Here the biaxial strain in the (001) plane serves as the setting to be tuned. The goal is a density of 12.34 g/cm³ for IrRuSiGe (P4mm), within 0.01 g/cm³, as calculated with PBEsol in the unnamed plane-wave code. Runs could be carried out at -1, -0.5, 0, +0.5 and +1 % and at no other setting.

The initial setting is 0 %. It gives 12.22 g/cm³. It is known that stretching a crystal usually lowers its density. With the current value too low, this fixes the side on which the next setting lies. The run at -0.5 % gave 12.28 g/cm³. A linear estimate from the last two results points to about -1.00 %. The run at -1 %, the closest available setting, gives 12.34 g/cm³. The result meets the target of 12.34 g/cm³ within the tolerance. No further run is needed, and the search ends after three runs.